### A search among crystals of space group I4mm that contain oxygen for a given density of states near the Fermi level

The goal was to identify which of 9 crystals of space group I4mm that contain oxygen has a density of states near the Fermi level of 0.444 states/eV per atom to within 0.007 states/eV per atom. For this purpose, the density of states near the Fermi level was calculated with r2SCAN in the unnamed code, one candidate after another. The geometries underlying these results were relaxed with PBEsol in a preceding step.

The mean atomic mass of each candidate is already known and is listed in the following table.

| candidate | mean atomic mass (u) |
|---|---|
| SrCdRuO4 | 52.16 |
| TiPbTeO2 | 82.93 |
| BaTiTeO2 | 68.96 |
| SnPbSO2 | 77.99 |
| SrCaRuO4 | 41.82 |
| RuWO5 | 52.13 |
| SnPbTeO2 | 97.10 |
| SrZnRuO4 | 45.44 |
| SnPbSeO2 | 87.38 |

Since earlier results for crystals of space group I4mm that contain oxygen show that a lower density of states near the Fermi level is mostly found where the mean atomic mass is higher, the search was directed accordingly.

For the first candidate, SrCdRuO4, we obtain a density of states near the Fermi level of 0.222 states/eV per atom. This is below the target, so we turned to a crystal with a lower mean atomic mass, namely SrCaRuO4 (41.82 u), which gives 0.447 states/eV per atom. This crystal is therefore the one sought, and the search ended after two runs.